This section searches 11 crystals that contain nitrogen for an effective electron mass of 0.278 mₑ within 0.010 mₑ, calculating one candidate at a time with PBE in SIESTA 5.4.2. All calculations use structures relaxed beforehand with r2SCAN. Values of the band gap are available for every candidate from prior calculations. They are given in the table.

| candidate | band gap (eV) |
|---|---|
| Sc3AlInN5 (Cmcm) | 0.47 |
| MgGe2SnN4 (Cm) | 0.85 |
| MgGeN2 (R-3m) | 2.42 |
| Hf3Ge3N8 (C2) | 1.77 |
| Sc3AlIn3N7 (Cm) | 1.32 |
| Sc2AlIn2N5 (C2/m) | 1.55 |
| ScIn2BN4 (P3m1) | 0.78 |
| Sc4InN5 (C2/m) | 0.71 |
| YZrNO2 (Pmma) | 0.90 |
| LuZrNO2 (Pmma) | 0.94 |
| LaZrNO2 (Pmma) | 1.37 |

For crystals that contain nitrogen, previous calculations indicate that the effective electron mass is mostly larger where the band gap is larger. The candidates are selected on this basis. The first calculation, for MgGeN2, yields an effective electron mass of 0.393 mₑ. This is too high, so a crystal with a smaller band gap is taken next: Hf3Ge3N8, with a band gap of 1.77 eV. It gives 0.668 mₑ. Against the expected tendency, Hf3Ge3N8 lies further from the target than the previous candidate. The band gap is thus not the only factor, and the search goes on. Since the value is too high, the search moves to a smaller band gap and takes Sc3AlInN5 (0.47 eV), which yields 0.277 mₑ. This is the crystal that was looked for, and the search stops here.